Selection from crystals that contain tungsten for a given density of states near the Fermi level

Which of 13 crystals that contain tungsten has a density of states near the Fermi level of 0.298 states/eV per atom, within 0.040 states/eV per atom? Density of states near the Fermi level is calculated one candidate at a time with LDA (VWN) in FLEUR. All structures had been relaxed with PBEsol before these calculations.

Known mean atomic mass of the candidates:

| candidate | structure | mean atomic mass (u) |
|---|---|---|
| TaWN2 | P-6m2 | 98.2 |
| WMoSi4 | C2/m | 65.4 |
| TaNbW4 | F-43m | 168.2 |
| TiWC2 | P-6m2 | 63.9 |
| Ta2WC3 | P-3m1 | 97.0 |
| TiWGe4 | P4/mmm | 87.0 |
| ReWO6 | P4/mmm | 58.3 |
| WMo3 | P2/m | 117.9 |
| Fe3W | Cu3Au type | 87.8 |
| Ta2W3 | R-3m | 182.7 |
| Sr2FeWSe6 | Fm-3m | 88.9 |
| RuW3N4 | P3m1 | 88.6 |
| W3Mo | R-3m | 161.9 |

Among crystals that contain tungsten, a higher mean atomic mass has mostly gone with a higher density of states near the Fermi level in earlier results. The choice follows this.

Beginning with W3Mo, the result is 0.503 states/eV per atom.

The result is too high, so TaWN2 follows, its mean atomic mass lower at 98.2 u. Result 0.411 states/eV per atom.

This is too high, so a crystal with a lower mean atomic mass is taken next: TiWGe4, whose mean atomic mass is 87.0 u. It gives 0.355 states/eV per atom.

Linear estimate from the last two results: mean atomic mass about 75.6 u. Closest remaining is WMoSi4, at 65.4 u, giving 0.086 states/eV per atom.

The search ended without a match after four runs. From the results so far and the search rule, the wanted crystal should have a mean atomic mass between 65.4 u and 87.0 u, but no untried candidate falls in that range. The closest result was that of TiWGe4, at 0.355 states/eV per atom.